Search among 11 crystals of three elements for a minimum direct gap of 2.8 eV, within 0.3 eV. Method: GLLB-SC in GPAW, one candidate per run. Geometry relaxation was done separately, with PBEsol. For each candidate the mean atomic mass is known in advance:

| candidate | structure | mean atomic mass (u) |
|---|---|---|
| BaHgTe2 | R-3m | 148 |
| SiGe3O8 | R-3 | 31 |
| Ge5SnSe6 | Pm | 80 |
| ZrPtGe | half-Heusler | 120 |
| NaNbN2 | R-3m | 36 |
| Ba2BrN | R-3m | 92 |
| KAsF6 | R-3 | 29 |
| GeSn3Te4 | R3m | 117 |
| Si3Ge3Sn2 | Cm | 67 |
| W3MoO12 | I4mm | 52 |
| Li4GeO4 | Cmcm | 18 |

Among crystals of three elements, a higher mean atomic mass mostly goes with a smaller minimum direct gap, according to earlier results. The search uses this.

The search begins with Ge5SnSe6, which gives 0.3 eV.

That is too low. Next comes a crystal with a lower mean atomic mass: NaNbN2, at 36 u. It gives 2.7 eV.

This crystal matches the target of 2.8 eV. The search ends after two runs.